Calculations with PBEsol, carried out in SIESTA, are used to find the biaxial strain in the (001) plane that brings the band gap of Si2CN4 (Aea2) to 4.146 eV, within 0.006 eV. Relaxed structures served as input, obtained beforehand with PBE. Of all possible settings, only -2, -1, 0, +1 and +2 % are covered by calculations.

A first calculation at 0 % returns 4.182 eV. Too high, and with only one point the trend is unknown. A run at +1 % gives 4.171 eV.

A further step in the same direction, to +2 %, returns 4.146 eV. With that, the result lies within the tolerance, and the search stops after three runs.